Our aim was to identify, among 9 crystals that contain nitrogen, a crystal with a volume per atom of 8.19 Å³ to within 0.20 Å³. Each candidate's volume per atom was calculated in turn with RPBE+D3(BJ) in VASP 6.6.1. The table below gives the mean atomic mass of each candidate, which was known before the search began.

| candidate | mean atomic mass (u) |
|---|---|
| Ta2N (CdI2 type) | 125 |
| TaN (WC type) | 97 |
| AlN (rock salt) | 20 |
| BN (wurtzite) | 12 |
| Si3N4 (P-43m) | 20 |
| BN (P6_3/mmc) | 12 |
| GaN (wurtzite) | 42 |
| AlN (zinc blende) | 20 |
| Nb2N (P-3m1) | 67 |

The selection was guided by the trend seen earlier for crystals that contain nitrogen, in which a higher mean atomic mass mostly comes with a larger volume per atom.

Our starting point was Ta2N, for which the calculation gave 11.94 Å³. The result was too high. We therefore chose a candidate with a lower mean atomic mass, GaN with 42 u, and obtained 10.81 Å³. This is too high, so we turned next to a crystal with a lower mean atomic mass, namely BN (P6_3/mmc), whose mean atomic mass is 12 u. It gave 8.25 Å³. With this result the sought crystal had been found, and no further candidates were examined.